### Selecting one of the crystals of space group Pm that contain tin by its Debye temperature

The question is which of 11 crystals of space group Pm that contain tin has a Debye temperature of 445 K, within 20 K. I calculate the Debye temperature with MACE-MPA-0 in MACE, one candidate at a time.

Earlier calculations give the mean nearest-neighbour distance for each candidate, as follows.

```
candidate    mean nearest-neighbour distance (Å)
Cu5AgSn2                                    2.66
Zn3Ag3Sn2                                   2.78
Ni3CuAg2Sn2                                 2.61
ZrSi2SnO8                                   1.88
Si10GeSn                                    2.39
Ni3Au3Sn2                                   2.64
Ag2AuSn                                     2.97
TiSi2SnO8                                   1.86
SiGeSn2                                     2.55
ZrSi3GeSnN8                                 1.82
HfSi2SnO8                                   1.87
```

Earlier results for crystals of space group Pm that contain tin show that those with a larger mean nearest-neighbour distance mostly have a lower Debye temperature. This relation guides the choice among the candidates.

The first calculation, for Cu5AgSn2, gives a Debye temperature of 235 K.

That is too low, so the next candidate should have a smaller mean nearest-neighbour distance. I chose SiGeSn2, whose mean nearest-neighbour distance is 2.55 Å. It gives 220 K.

The rule of thumb fails for SiGeSn2, whose result is further from the target. I note that mean nearest-neighbour distance is not decisive and go on. Since the result is below the target, I picked a crystal with a smaller mean nearest-neighbour distance: Si10GeSn, at 2.39 Å. It gives 449 K.

This is the crystal I was looking for, so the search ends here.